**Screening of crystals of space group I4/mmm that contain oxygen for a given volume per atom**

Among 13 crystals of space group I4/mmm that contain oxygen, we seek one with a volume per atom of 9.3 Å³ within 0.3 Å³. The calculations use PBEsol as implemented in VASP, one candidate at a time. The table below lists the known mean atomic mass of each candidate.

| candidate | mean atomic mass (u) |
|---|---|
| Mg2ScPO2 | 26.1 |
| Ce2AsO2 | 77.4 |
| AgPt2BiO4 | 96.4 |
| Ca3Cu2Cl2O4 | 34.7 |
| La4Pt3O10 | 76.5 |
| Mg6ZnO7 | 23.1 |
| Fe2CoO3 | 36.4 |
| Mg3Sn2O5 | 39.0 |
| Gd2AsO2 | 84.3 |
| Sr2IrS2O2 | 66.2 |
| Ba4NbRuPb2O12 | 67.5 |
| Sr4Sb2O | 87.1 |
| La2MnO4 | 56.7 |

Earlier results for crystals of space group I4/mmm that contain oxygen show that a higher mean atomic mass mostly goes with a larger volume per atom. This trend guides the choice of candidates.

Mg3Sn2O5 is calculated first. The result is 13.8 Å³. The value lies above the target, so we move to a lower mean atomic mass. Mg6ZnO7 has 23.1 u and gives 9.4 Å³. This lies within the tolerance, so this crystal is the one looked for.